The aim here is a mean nearest-neighbour distance of 2.4544 Å for WMoSe2S2 (P3m1), accurate to 0.0010 Å, and the setting to vary is the biaxial strain in the (0001) plane. All runs use PBE+D3(BJ) in VASP 6.6.1. We should keep in mind that runs can only be made at the following settings: 0, +1, +2 and +3 %.

Starting at 0 %, we find 2.4483 Å. The value so far is too low. Since stretching a crystal usually moves its atoms apart, the next setting should lie on the side this indicates, and so we take +2 %, which gives 2.4622 Å. A linear estimate from the last two runs puts the target at roughly +0.9 %. The nearest setting is +1 %, which gives 2.4551 Å. That meets the tolerance, and we can stop after three runs.